At which pressure does the density of MnSi (P2_13) reach 6.65 g/cm³, within 0.04 g/cm³? This is answered by calculations with r2SCAN in the unnamed plane-wave code. The setting can take only the values 0, 0.9, 2.1, 4.2, 4.5, 9 and 22.5 GPa, and each run uses one of these.

A first calculation at 0 GPa gives 5.81 g/cm³. Result so far: too low. Physical basis for the next step: pressure raises the density. Next setting: 2.1 GPa, giving 5.88 g/cm³.

A straight line through the last two runs reaches the target at about 25.20 GPa. The nearest available setting is 22.5 GPa, which gives 6.63 g/cm³. This meets the target of 6.65 g/cm³ within the tolerance. The search is complete.